Among 11 crystals of four elements, we look for one whose formation energy comes to -1.652 eV/atom, allowing 0.100 eV/atom. The formation energy is obtained with PBEsol in Quantum ESPRESSO, candidate by candidate. For every candidate the mean atomic mass is known in advance. The values are given below.

| candidate | mean atomic mass (u) |
|---|---|
| Mg4ZrHfO8 (C2/m) | 35.4 |
| Sr2TiTaO6 (Fm-3m) | 50.0 |
| ZrTi2Nb2N5 (R3m) | 44.3 |
| Al6Ni3Rh2Ru (Pmm2) | 53.7 |
| Sc3GaCu4O8 (P-3m1) | 36.7 |
| TiTa2NbC4 (Cm) | 68.8 |
| MgPb3Se2S2 (Cm) | 108.5 |
| BaSrTi2O6 (Amm2) | 41.7 |
| Ga3In3As5P (P1) | 79.9 |
| GaIn3Cd2O8 (R-3m) | 54.8 |
| Fe2CoNi3Pt2 (Pmmm) | 92.1 |

Earlier results for crystals of four elements show that those with a higher mean atomic mass mostly have a higher formation energy. This trend guides the choice of candidates.

The search starts with Sc3GaCu4O8. Its formation energy is -2.150 eV/atom. Below the target as it is, this result calls for a crystal with a higher mean atomic mass. The choice falls on ZrTi2Nb2N5, with 44.3 u, which gives -1.640 eV/atom. With this result inside the tolerance, the search among the crystals stops here.